For ScPd (CsCl type), the share of Sc replaced by Li is to be found at which the heat capacity at 300 K equals 22.17 J/(K·mol of atoms) within 0.10 J/(K·mol of atoms). To this end, a series of calculations is performed in VASP with PBEsol. Runs were possible at 0, 25, 50, 75 and 100 % only, and the discussion below is confined to these settings.

A first run is made at 25 %, yielding 24.47 J/(K·mol of atoms). The value lies above the target. To establish the direction of the dependence, the calculation is repeated at 75 %, where the result is 22.84 J/(K·mol of atoms). Linear estimation from the two latest runs suggests a setting of about 96 %. The nearest available choice, 100 %, is calculated next and yields 22.19 J/(K·mol of atoms). The deviation from the target is within the tolerance. The search is accordingly complete after three runs.